Worked example: choosing among crystals of space group R-3 that contain sulfur by maximum zone-centre phonon frequency without LO shift

Using SevenNet-l3i5 calculations in SevenNet 0.13.0, one crystal at a time, we look among 8 crystals of space group R-3 that contain sulfur for a maximum zone-centre phonon frequency without LO shift of 373.7 cm⁻¹, within 3.0 cm⁻¹.

The bulk modulus of every candidate is already known from earlier calculations, and the values are collected in the following table.

| candidate | bulk modulus (GPa) |
|---|---|
| Li2TaNbS6 | 55.9 |
| Al3GaS6 | 70.3 |
| Li2NbBiS6 | 21.7 |
| Li2NbVS6 | 57.5 |
| AlGaS3 | 90.0 |
| LiNbS3 | 35.7 |
| Li2NbSbS6 | 34.1 |
| Mg6TeSO12 | 138.2 |

To guide the choice, we use what earlier results for crystals of space group R-3 that contain sulfur show, namely that a higher bulk modulus usually comes with a higher maximum zone-centre phonon frequency without LO shift.

The first candidate is Li2TaNbS6, and its maximum zone-centre phonon frequency without LO shift comes out as 429.2 cm⁻¹. We are above the target and therefore move to a lower bulk modulus. For LiNbS3, at 35.7 GPa, we find 371.8 cm⁻¹. We have therefore found the crystal we were looking for, after two runs in total.